## A search among crystals that contain zirconium for a prescribed longitudinal speed of sound

Using SevenNet 0.13.0 at the SevenNet-0 level, we calculate the longitudinal speed of sound of 12 crystals that contain zirconium one at a time until a value of 6.5 km/s, within 0.1 km/s, is found. For each candidate, the volume per atom is already available from earlier calculations and is reported below.

| candidate | volume per atom (Å³) |
|---|---|
| ZrSi2GeO8 (C2/m) | 9.6 |
| ZrHfCN (P4/mmm) | 12.4 |
| Zr4TiN5 (Immm) | 11.8 |
| Sr2ZrHfO6 (P4mm) | 14.6 |
| ZrMnAlCo (F-43m) | 14.3 |
| Zr2Hf2TiAlN6 (C2) | 11.2 |
| ZrNbSi4 (C2/m) | 16.0 |
| BaZrNi2Sb2 (R3m) | 24.8 |
| Zr2TaNbN4 (Pmm2) | 11.5 |
| Ba2ZrRuO6 (Fm-3m) | 14.3 |
| Ba4ZrTi2SnO12 (Pmm2) | 14.4 |
| ZrV3 (Fm-3m) | 15.8 |

For crystals that contain zirconium, earlier data suggest that the longitudinal speed of sound is mostly lower where the volume per atom is larger, which is used to direct the search.

The search starts with ZrSi2GeO8, yielding 8.9 km/s. The result is above the target, so ZrNbSi4, with a larger volume per atom of 16.0 Å³, is calculated next and gives 6.4 km/s. This crystal thus satisfies the target, and the search ends after two runs in total.